The aim here is to find the share of Mg replaced by Cd at which CaMg2Sb2 (P-3m1) has a Debye temperature of 248.66 K, give or take 4.00 K. Each run uses PBEsol in VASP. For this, the options are 0, 25, 50, 75 and 100 %, with nothing outside that list.

The first run, at 75 %, gives 223.05 K. The result falls short of the target. To see which way to go, a second run at 100 % follows, giving 199.47 K. A straight line through the last two runs reaches the target at about 48 %. The nearest available setting is 50 %, which gives 246.06 K. That is within tolerance of the target, so the search stops here after three runs.